The aim is to locate the biaxial strain in the (001) plane for which the mean nearest-neighbour distance of AlP (zinc blende) comes to 2.395 Å within 0.002 Å, using PBE in VASP. The calculations can only be done at -2, -1, 0, +1 and +2 %, not at values in between.

At 0 %, the first result is 2.384 Å. At this point the result is too low. We know that stretching a crystal usually moves its atoms apart, so the search moves to +1 %, and that run gives 2.392 Å. The change was in the right direction, though not enough of it, so the next run continues to +2 %. The result is 2.400 Å. Since +1 % and +2 % are neighbours and their results fall on either side of 2.395 Å, there is no setting left between them to try. Neither is within the tolerance, so the best we can report is +1 % with 2.392 Å, along with a linear estimate of about +1.4 % for where the target would be reached.